The question here is which shear strain between [0001] and [1-100] brings the mean nearest-neighbour distance of FeGe (P6/mmm) to 2.4366 Å within 0.0010 Å. It is answered with CHGNet 0.3.0 calculations in the chgnet package. The choice is limited to 0, +1.2, +2.4 and +3.6 %, because runs were possible only at these settings.

The search begins at 0 %, and the result there is 2.4554 Å.

With the first run at the limit of the range and its value too high, only the settings on the far side were left to try. +2.4 % came next and gave 2.4369 Å.

This is within the tolerance, so the search ended after two runs.